# Which of the crystals that contain cadmium has the wanted formation energy

Among 10 crystals that contain cadmium, the question is which has a formation energy of −1.311 eV/atom, within 0.070 eV/atom. To answer it, candidates are calculated in turn with SevenNet-l3i5 in SevenNet 0.13.0. The mean atomic mass of each candidate is already known and is listed in the table below.

| candidate | structure | mean atomic mass (u) |
|---|---|---|
| CdCu2SiTe4 | Ama2 | 97.25 |
| Cd7Pd3 | Im-3m | 110.61 |
| Cd2SnF6 | I4/mmm | 50.84 |
| MgCd3Cu2O6 | P3m1 | 48.72 |
| Zn3CdO4 | P3m1 | 46.57 |
| GaCd2AgS4 | Pmn2_1 | 66.33 |
| CdSiO3 | C2/m | 37.70 |
| Zn2CdO3 | I4/mmm | 48.53 |
| MgZn2Cd2Te5 | Imm2 | 101.79 |
| Rb2Cd8As3P3 | P2/m | 86.74 |

Earlier data on crystals that contain cadmium show a tendency that helps here. Those with a higher mean atomic mass mostly also have a higher formation energy, and the next candidate is chosen accordingly.

We begin with Zn2CdO3. Its formation energy comes out as −1.134 eV/atom. The value is too high. A lower mean atomic mass should help, so CdSiO3 (37.70 u) is next. Its result is −1.872 eV/atom. A linear estimate through the last two results gives a mean atomic mass of about 45.93 u. Next is Zn3CdO4, with 46.57 u, the closest among the remaining candidates. The result is −1.299 eV/atom. This crystal is the one that was looked for, so the search ends here.